Selecting from crystals of space group I-4m2 by formation energy

Which of 11 crystals of space group I-4m2 has a formation energy of -2.8747 eV/atom, to within 0.0600 eV/atom? Each candidate is calculated in turn with PBE in CP2K 2026.2. Each candidate's mean atomic mass is available beforehand and is given in the table.

\begin{tabular}{lr}
\hline
candidate & mean atomic mass (u) \\
\hline
HfTiS4 & 59 \\
GePb & 140 \\
Al3As2N & 41 \\
GaIn4As4N & 84 \\
AlGa2Bi2N & 100 \\
GaIn4SbAs4 & 95 \\
ZrTi2NbO8 & 34 \\
Al3SbAs2 & 59 \\
MgCd2S3 & 58 \\
ZrSeSN2 & 46 \\
Y2AlGa2N5 & 41 \\
\hline
\end{tabular}

In earlier results for crystals of space group I-4m2, those with a higher mean atomic mass have mostly had a higher formation energy. This trend, which holds for crystals of space group I-4m2, is used to guide the choice.

The first calculation, for ZrSeSN2, gives a formation energy of -0.0906 eV/atom.

This is too high, so a crystal with a lower mean atomic mass is tried next: Al3As2N, whose mean atomic mass is 41 u. It gives -0.4989 eV/atom.

The value is above the target. The next candidate has a lower mean atomic mass: ZrTi2NbO8, at 34 u, which gives -2.8556 eV/atom.

The search is complete after three runs, as this is the crystal sought.